Search over pressure for a chosen electron mean free path at 300 K of TaC (rock salt)

For TaC (rock salt) I look for the pressure that brings the electron mean free path at 300 K to 5.56 nm, give or take 0.05 nm, using PBEsol in the unnamed plane-wave code. Runs are possible at 0, 4, 8, 12 and 16 GPa only, so I have to work with those points.

Starting point: 0 GPa, giving 4.75 nm.

Result of the first run too low, and that run used the extreme setting at its end of the range. So I can only move one way. 4 GPa gives 5.02 nm.

Taking the last two points as a straight line puts the target at roughly 12.0 GPa, so I go to 12 GPa, the nearest setting. It gives 5.55 nm.

That is inside the tolerance, and I need no further runs.

Table of all runs so far, in the order made:

| pressure (GPa) | electron mean free path at 300 K (nm) |
|---|---|
| 0 | 4.75 |
| 4 | 5.02 |
| 12 | 5.55 |